**Finding the biaxial strain in the (0001) plane that gives GaN (wurtzite) the wanted volume per atom**

Using PBEsol in VASP 6.6.1, we look for the biaxial strain in the (0001) plane at which the volume per atom of GaN (wurtzite) equals 11.619 Å³ to within 0.030 Å³. Keep in mind that calculations are available only at -1.5, -0.75, 0, +0.75 and +1.5 %, so the answer has to be one of these settings.

We start at -0.75 % and obtain 11.230 Å³. So far the result is too low. Recall that stretching a crystal usually gives it more volume. Following that, we try +0.75 % next and obtain 11.489 Å³.

The linear estimate through the last two runs is about +1.50 %. At +1.5 %, the nearest setting available, the result is 11.619 Å³. This is within the tolerance, so the search stops here.